Which of these 12 crystals that contain vanadium has a shear modulus of 22.3 GPa, within 4.0 GPa? I calculated the shear modulus with PET-OMat-S in UPET, one candidate at a time. The volume per atom of each candidate is already known from earlier calculations, and I list it in the table below.

```
candidate,volume per atom (Å³)
V3Mn3Sn2 (P-6m2),14.53
Li6VPO8 (Pm),10.42
VAl4HgSe8 (F-43m),22.98
ZrTi2V2N5 (Cm),9.93
Li2VMn3O8 (C2/m),10.71
Hf3V2N5 (Immm),10.69
VCo4Mo (C2/m),11.73
VMoSi2Ge2 (Aem2),14.17
TiVW2 (P2/m),15.51
Ti2VC2N (I4mm),9.62
HfV2Si (Heusler),14.78
V4Ni4Si3Sn (P-43m),14.45
```

For crystals that contain vanadium, earlier results point to a pattern: a larger volume per atom usually comes with a lower shear modulus. That is what I went by here.

I began with V3Mn3Sn2 and got 52.5 GPa. Since the result is above the target, I picked TiVW2, with a larger volume per atom of 15.51 Å³. Its result is 52.4 GPa. That is too high, so next is a crystal with a larger volume per atom: VAl4HgSe8, with 22.98 Å³. It gives 24.9 GPa. This crystal is the match, and the search is finished after three runs.